Identifying a crystal with a specified minimum direct gap among crystals of three elements

The task is to identify, among 14 crystals of three elements, one with a minimum direct gap of 0.98 eV within 0.08 eV. Calculations with PBE in GPAW are carried out for one candidate at a time. The candidates and their formation energies, as known from earlier calculations, are summarised below.

| candidate | formation energy (eV/atom) |
|---|---|
| AlIn3P4 (Amm2) | -0.335 |
| Cd4TeS3 (Amm2) | -0.575 |
| BaMgTe4 (P2_1/c) | -0.818 |
| Al3SbAs2 (Cm) | -0.350 |
| In2Si2O7 (C2/m) | -2.182 |
| Tl3Br2Cl (P-6m2) | -0.952 |
| Ca2TeO (R-3m) | -1.958 |
| AgBiO2 (Pmc2_1) | -0.657 |
| YNbO4 (P2/c) | -3.197 |
| SrTiO3 (P4mm) | -3.121 |
| SiSn3O8 (Cmmm) | -1.796 |
| ScCuSe2 (I-42d) | -0.982 |
| YNbO4 (Cmmm) | -3.047 |
| NaSbO3 (P4/mbm) | -1.502 |

The choice among the candidates draws on earlier results for crystals of three elements, in which those with a higher formation energy mostly have a smaller minimum direct gap.

The first candidate is Tl3Br2Cl, whose minimum direct gap comes out as 2.08 eV. The result lies above the target. Accordingly, AlIn3P4 was selected, whose formation energy of -0.335 eV/atom is higher. Its calculation yielded 0.93 eV. This crystal meets the requirement, and the search is accordingly closed.